**Minimum optical phonon frequency of MgZnO2 (R-3m) as a function of biaxial strain in the (0001) plane**

The minimum optical phonon frequency of MgZnO2 (R-3m) depends on the biaxial strain in the (0001) plane. The setting at which it reaches 199.6 cm⁻¹, within 0.6 cm⁻¹, is located here by calculations with rigid-ion Morse in LAMMPS. It should be understood that results can be obtained solely at -1.5, -1, -0.5 and 0 %.

Starting at 0 %, one obtains 195.9 cm⁻¹. The first run used a setting at one end of the available range, and its result was too low. Only settings on one side therefore remain, and the next run uses -1 %, which gives 203.3 cm⁻¹. According to a straight line through the last two points, the target lies at about -0.50 %. Of the available settings, -0.5 % is nearest. It yields 199.6 cm⁻¹. This result agrees with the target of 199.6 cm⁻¹ within the tolerance, and the search ends after three runs.